At what pressure does the mean nearest-neighbour distance of BaPbNCl (Pmm2) come to 2.5504 Å, within 0.0040 Å? I answered this with HSE06 calculations in the unnamed code. In practice, runs were possible at the following settings and no others: 0, 1.5, 3, 4.5 and 6 GPa.

A first run was made at 6 GPa, and the result is 2.5338 Å. It is known that pressure usually brings the atoms closer together. As the result up to this point was too low, this pointed towards 3 GPa, which gave 2.5650 Å. A linear estimate based on the last two runs gives about 4.4 GPa. The nearest available setting is 4.5 GPa, and there the result is 2.5484 Å. This lies close enough to the target of 2.5504 Å, and the search was therefore stopped after three runs.

The table below lists all of the runs described above, in the order in which they were carried out.

```
pressure (GPa),mean nearest-neighbour distance (Å)
6,2.5338
3,2.5650
4.5,2.5484
```